This section concerns the biaxial strain in the (0001) plane needed for the density of Mg2GeO4 (P-3m1) to reach 3.83 g/cm³, within a tolerance of 0.01 g/cm³. I ran MACE-MPA-0 calculations in MACE 0.3.16 at successive settings. Calculations can be carried out only at the following settings: -1, -0.5, 0, +0.5 and +1 %.

The initial calculation at 0 % resulted in 3.86 g/cm³.

It is known that stretching a crystal usually lowers its density. As my value so far was too high, I moved to +0.5 %, where the calculation gave 3.83 g/cm³. With this value inside the tolerance, I stopped the search after two runs in total.